The question was which of 10 crystals of space group I4/mmm had an effective electron mass of 0.49 mₑ, within 0.01 mₑ. I calculated the effective electron mass for one candidate at a time with PBE in VASP 6.6.1. Before these runs, the structures had already been relaxed with PBEsol. Earlier calculations had given the band gap for every candidate, listed below.

```
candidate,band gap (eV)
Na2BeO2,2.47
K2Na3F5,5.94
Sr2ScNbO6,2.74
Rb2MnF4,2.35
SiO2,5.39
Ba2Ca3As2O2,1.15
Rb2ZnF4,4.45
Zr2Pb3S7,0.37
Zr2Pb3O7,2.10
K2Na3I5,3.66
```

Among crystals of space group I4/mmm, earlier results showed band gap and effective electron mass mostly rising together: a larger band gap usually meant a larger effective electron mass. This guided the choice. The search began with Zr2Pb3O7, for which I got 0.41 mₑ. Since the value was too low, I went for K2Na3I5, with a larger band gap of 3.66 eV. It came out at 0.30 mₑ. The step to K2Na3I5 led away from the target, against expectation, so the band gap did not tell the whole story. The search continued. Since the value was too low, I went for SiO2, with a larger band gap of 5.39 eV. It came out at 0.60 mₑ. Joining the last two results with a straight line gave about 4.76 eV for the band gap needed. I picked Rb2ZnF4 (4.45 eV), the nearest one left, and got 0.49 mₑ. Since that was close enough to 0.49 mₑ, this crystal was the one sought.